Which of 9 crystals that contain iodine has an electronic permittivity of 4.174, within 0.200? The electronic permittivity is calculated with PBE in VASP, one candidate at a time.

The band gap of each candidate is known from earlier calculations and is listed below.

```
candidate	band gap (eV)
Li2HgI4 (P-42m)	1.63
KIO4 (I4_1/a)	2.34
Na3LiI4 (P-43m)	3.83
Cs2RbI3 (I4/mmm)	3.80
TlI (rock salt)	2.22
NaAg3I4 (P-43m)	1.81
AgI (rock salt)	0.72
RbI (rock salt)	3.77
NaAlAsI (Fmmm)	1.12
```

The search is guided by a trend seen in earlier results for crystals that contain iodine: where the band gap is larger, the electronic permittivity is mostly lower. The search starts with NaAlAsI, which gives 7.523. To lower the result, a crystal with a larger band gap is taken: RbI (3.77 eV). Its result is 2.709. The result is too low. A crystal with a smaller band gap follows, KIO4 at 2.34 eV, and gives 2.664. This goes against the rule of thumb: the value for KIO4 lies further from the target. Other factors besides the band gap play a part. Since the value lies below the target, Li2HgI4 is chosen next for its smaller band gap of 1.63 eV. It yields 4.142. The result lies within the tolerance, so this crystal is the one sought. The search took four runs.